Which of the 15 crystals that contain tin has a longitudinal speed of sound of 5.1 km/s, give or take 0.1 km/s? I checked one candidate at a time with PBEsol calculations in the unnamed plane-wave code.

Here is the mean nearest-neighbour distance for each candidate, taken from earlier calculations:

```json
[
  {"candidate": "Ni2SnBi", "structure": "P-3m1", "mean nearest-neighbour distance (Å)": 2.5690},
  {"candidate": "SnPb3O6", "structure": "R-3", "mean nearest-neighbour distance (Å)": 2.1787},
  {"candidate": "CdCu3SiSnO8", "structure": "R3m", "mean nearest-neighbour distance (Å)": 1.8628},
  {"candidate": "Si4Sn", "structure": "C2/m", "mean nearest-neighbour distance (Å)": 2.3892},
  {"candidate": "Fe2RuSn", "structure": "F-43m", "mean nearest-neighbour distance (Å)": 2.6200},
  {"candidate": "MnRu5Sn6", "structure": "C2/m", "mean nearest-neighbour distance (Å)": 2.6686},
  {"candidate": "SnO2", "structure": "Pbca", "mean nearest-neighbour distance (Å)": 2.0525},
  {"candidate": "Si3Ge3Sn2", "structure": "P3m1", "mean nearest-neighbour distance (Å)": 2.4653},
  {"candidate": "Ge2SnN4", "structure": "P2_1/m", "mean nearest-neighbour distance (Å)": 1.8660},
  {"candidate": "Sn2TeSe", "structure": "R-3m", "mean nearest-neighbour distance (Å)": 3.0250},
  {"candidate": "CdCu2SnSe3S", "structure": "Cm", "mean nearest-neighbour distance (Å)": 2.3720},
  {"candidate": "Ca6SiSnN2", "structure": "Fm-3m", "mean nearest-neighbour distance (Å)": 2.5951},
  {"candidate": "Si6SnC", "structure": "Pm", "mean nearest-neighbour distance (Å)": 2.1593},
  {"candidate": "Hf2GeSnO8", "structure": "Immm", "mean nearest-neighbour distance (Å)": 1.9740},
  {"candidate": "PtSn3SeS7", "structure": "R3m", "mean nearest-neighbour distance (Å)": 2.4730}
]
```

Earlier results for crystals that contain tin show that those with a larger mean nearest-neighbour distance mostly have a lower longitudinal speed of sound, so I used that to guide the choice.

1. The first candidate was CdCu3SiSnO8, and its longitudinal speed of sound came out as 5.5 km/s.
2. Since the result was too high, I moved to a crystal with a larger mean nearest-neighbour distance, Hf2GeSnO8 (1.9740 Å), and got 6.6 km/s.
3. With Hf2GeSnO8, the value went the wrong way despite the rule of thumb. The mean nearest-neighbour distance evidently isn't the whole story. With the result too high, Si4Sn came next because of its larger mean nearest-neighbour distance (2.3892 Å). It gave 6.5 km/s.
4. To bring the value down, I chose MnRu5Sn6, with a larger mean nearest-neighbour distance of 2.6686 Å, and it gave 5.1 km/s.

That matches the target of 5.1 km/s, so the search among the crystals ended here after four runs.